### Volume per atom of Ge5C7 (Cm) as a function of pressure

Calculations with PBEsol in the unnamed plane-wave code are used to find the pressure at which Ge5C7 (Cm) attains a volume per atom of 11.86 Å³, to within 0.05 Å³. Runs can be carried out at 0, 2, 4 and 6 GPa, and at no other setting.

A first calculation at 0 GPa yields 12.24 Å³. The value obtained so far is too high. Since pressure lowers the volume per atom, the next run uses 2 GPa, which gives 11.99 Å³.

The last step moved in the right direction but not far enough, so the next run is made at 6 GPa. It gives 11.55 Å³. The last two runs, joined by a straight line, point to roughly 3.2 GPa. At 4 GPa, the closest setting that can be used, the result is 11.74 Å³. No available setting meets the target within the tolerance. The target of 11.86 Å³ lies between the results for the neighbouring settings 2 GPa and 4 GPa, but neither result is close enough. The nearest is 4 GPa, with 11.74 Å³, and a linear interpolation between the two reaches the target at about 3.0 GPa.